It is to be determined at which biaxial strain in the (010) plane a volume per atom of 13.024 Å³ ± 0.007 Å³ is obtained for CoNi2PtSi2Ge2 (Pm). PBEsol calculations are run in Quantum ESPRESSO for this. Runs can be performed at the following settings only: -1.5, -1, -0.5 and 0 %.

First, 0 % is tried. This gives 13.112 Å³.

It is known that stretching a crystal usually gives it more volume. With the current value too high, the search was therefore moved to -1 %, which gave 13.028 Å³.

This result is accepted, as it falls within the tolerance of the target. The search required two runs.